**Search for the thickness of a film with (110) faces that gives InP (zinc blende) a target mean nearest-neighbour distance**

The question is at which thickness of a film with (110) faces the mean nearest-neighbour distance of InP (zinc blende) reaches 2.5406 Å, within 0.0020 Å. Calculations with r2SCAN in the unnamed plane-wave code answer it. Calculations can be performed at 4.2, 8.4, 12.6 and 16.9 Å and at no other setting.

A first run at 4.2 Å gives 2.4860 Å. Run 1 used the outermost setting. The value was below the target. Settings past this end do not exist. The search therefore continues inward with 12.6 Å. This run gives 2.5347 Å. The result moved toward the target but did not reach it. So the search continues to 16.9 Å. It gives 2.5399 Å. This lies within the tolerance. The search ends after three runs.

Every run described above appears in the next table. The order matches the order of the calculations.

| thickness (Å) | mean nearest-neighbour distance (Å) |
|---|---|
| 4.2 | 2.4860 |
| 12.6 | 2.5347 |
| 16.9 | 2.5399 |